Which of 12 crystals of three elements has a band gap of 0.97 eV, within 0.05 eV? We calculate the band gap for one candidate at a time with HSE03 in VASP 6.6.1. Structure relaxation was done with PBE+D3(BJ) prior to the calculations listed here. Each candidate's mean atomic mass is already known. It is listed below.

| candidate | mean atomic mass (u) |
|---|---|
| CdSnS3 (R-3) | 65.5 |
| ZnPbSe2 (R3m) | 107.6 |
| TaSbCl8 (P2) | 58.6 |
| Hf2TiS6 (C2/m) | 66.4 |
| Ga2TeSe (R3m) | 86.5 |
| MoSnSe4 (P-6m2) | 88.4 |
| NbBiBr8 (C2/m) | 94.1 |
| BiSbTe3 (R3m) | 142.7 |
| Sn2Se3S (P2/m) | 84.4 |
| GaIn3Se4 (Pm) | 91.3 |
| MoSeS (P-6m2) | 69.0 |
| Al2TeSe (R3m) | 65.1 |

The choice follows a trend seen in earlier results for crystals of three elements. When the mean atomic mass is higher, the band gap is mostly smaller.

The search begins with Al2TeSe, which gives 1.43 eV. This is too high. So a crystal with a higher mean atomic mass is next: Sn2Se3S, with 84.4 u. It gives 1.00 eV. This is the one that was looked for. The search stops after two runs.